The surface energy of MgHfN2 (I-42d) is to be brought to 1.760 J/m², within 0.004 J/m², by choosing the thickness of a film with (110) faces. Each run is a PBE calculation in VASP. Only 3.4, 5.1, 6.9 and 8.6 Å may be used as settings for the runs.

At 3.4 Å the result is 1.625 J/m². Since the first run was already at an end of the range and came out too low, all remaining settings lie on one side. 5.1 Å is next and gives 1.735 J/m². Not far enough yet. Going on to 6.9 Å gives 1.748 J/m². Right direction, but not far enough. The next run, at 8.6 Å, gives 1.759 J/m². This is within the tolerance of the target, so the search ends here.

The runs described above are collected in the following table, in the order they were performed.

```
thickness (Å)  surface energy (J/m²)
3.4                            1.625
5.1                            1.735
6.9                            1.748
8.6                            1.759
```